# Which strain along [111] under uniaxial stress gives NbC (zinc blende) the wanted volume per atom

To find the strain along [111] under uniaxial stress at which the volume per atom of NbC (zinc blende) is 14.401 Å³, within 0.005 Å³, I ran a series of calculations with r2SCAN in VASP. I should add that I can only run the calculations at -0.75, 0, +0.75 and +1.5 % and at nothing in between.

The first setting was -0.75 %, with a result of 14.290 Å³. The value so far was too low, and since stretching a crystal usually gives it more volume, the next setting had to lie on the side that corrects this. I chose 0 %, which gave 14.325 Å³. A straight line through the last two runs reaches the target at about +1.63 %, and the nearest setting available is +1.5 %, which gave 14.399 Å³. Since this lies within the tolerance, the search was complete after three runs.